### The bulk modulus across crystals that contain lithium and the choice of a candidate

The aim of this numerical experiment is to find, among 9 crystals that contain lithium, one whose bulk modulus is 28.1 GPa within 3.0 GPa. The bulk modulus is calculated with PET-OMat-S in UPET, one candidate at a time. For each candidate, the volume per atom is already known from previous calculations, as the table shows.

```
candidate     structure  volume per atom (Å³)
Li2VAlO4           Pmmn                 10.17
LiAlS2              R3m                 20.12
LiLu2ZnIn2        P-6m2                 22.14
Li12CrMoN8        P-4m2                  9.57
Li4ZnIn2Co          R3m                 15.95
Ba2NaLiSb2        P-62m                 34.43
Li2AgSn         Heusler                 17.36
Li3Co4Ni2Ge3       Imm2                 11.10
LiNiP              Pnma                 12.43
```

Among crystals that contain lithium, a larger volume per atom has in earlier results mostly gone together with a lower bulk modulus. The search uses this to decide which candidate to try. The first candidate is Li4ZnIn2Co, for which the bulk modulus comes out as 46.1 GPa. Since the result lies above the target, we turn to a crystal with a larger volume per atom, namely LiAlS2 at 20.12 Å³. It gives 38.2 GPa. Because the last result is too high, we move to LiLu2ZnIn2, whose volume per atom of 22.14 Å³ is larger. The calculation yields 54.3 GPa. Against the expectation, the value for LiLu2ZnIn2 lies further from the target, which shows that the volume per atom does not determine the outcome by itself. We proceed with the search. Because the last result is too high, we move to Ba2NaLiSb2, whose volume per atom of 34.43 Å³ is larger. The calculation yields 27.6 GPa. Since the value falls inside the tolerance, the search ends here with this crystal as the one sought.